We next determine the pressure that gives ZrHfN2 (P3m1) a mean nearest-neighbour distance of 2.2436 Å, within 0.0020 Å, through a series of PBEsol calculations in VASP. Runs are available at 0, 3, 6 and 12 GPa and at no other settings.

Our first calculation was done at 3 GPa. It yields 2.2482 Å. The value so far is too high. Since pressure usually brings the atoms closer together, the next run moved to 12 GPa, which gave 2.2268 Å. The linear estimate based on the last two runs is about 4.9 GPa. Running at 6 GPa, the nearest setting on offer, gives 2.2407 Å. Between 3 GPa and 6 GPa, two neighbouring settings, the result passes through 2.2436 Å, yet neither run is within the tolerance. We therefore report 6 GPa as the closest, at 2.2407 Å, and note that linear interpolation gives about 4.8 GPa.